For NbP (I4_1md), the question is which biaxial strain in the (001) plane gives a mean nearest-neighbour distance of 2.497 Å within 0.002 Å. Each run is a PBEsol calculation in Quantum ESPRESSO. The entries for this crystal cover -3, -2, -1 and 0 % and no other settings.

First run: 0 %, giving 2.518 Å. The value so far is too high. Since stretching a crystal usually moves its atoms apart, the next run uses −2 %, which gives 2.497 Å. This value is close enough to 2.497 Å, so no further runs are needed. Total: two runs.